The question here is which of 8 crystals that contain tungsten has a density of 8.35 g/cm³, within 0.20 g/cm³. The density is calculated for one candidate at a time with vdW-DF-C09 in SIESTA.

For all candidates, the known mean atomic mass is given in the following table.

| candidate | structure | mean atomic mass (u) |
|---|---|---|
| WMoTeS3 | P2_1/m | 83.93 |
| WSnS4 | P-6m2 | 71.80 |
| TaNbW4 | Cmme | 168.20 |
| HfTiWN3 | Imm2 | 75.37 |
| SrCa3Zn2W2O12 | P1 | 44.91 |
| Sr2MgWS6 | I4/m | 57.57 |
| WMoSe4 | P3m1 | 99.28 |
| W4Te5S3 | Cm | 122.46 |

Within crystals that contain tungsten, earlier results show that the density is mostly higher where the mean atomic mass is higher. This tendency guides the selection. For W4Te5S3, the first candidate, the density comes out as 9.17 g/cm³. Next comes WMoSe4, chosen for its lower mean atomic mass of 99.28 u because the last result was too high, and it yields 8.32 g/cm³. This crystal is therefore the one that was sought.